For TaNbO4 (Cmmm), the pressure is to be found at which the mean nearest-neighbour distance comes to 1.970 Å, with a tolerance of 0.005 Å. The runs are done with PBEsol in CP2K. Runs may be carried out at 0, 5, 10 and 20 GPa, and at no other settings.

A starting run at 0 GPa yields 2.010 Å. Because pressure usually brings the atoms closer together, a value that is too high indicates on which side the next setting should lie. The setting 5 GPa was taken and yielded 1.998 Å.

The last two runs are joined by a straight line, which meets the target at about 16.7 GPa. The nearest setting, 20 GPa, gives 1.961 Å. Between 5 GPa and 20 GPa the target is crossed, so 10 GPa is calculated next, with 1.986 Å as the result. A setting that meets the tolerance was not found. The results at 10 GPa and 20 GPa, which are neighbours among the available settings, lie on either side of 1.970 Å, and the one at 20 GPa is closest, with 1.961 Å. By linear interpolation, 1.970 Å would be reached at about 16.4 GPa.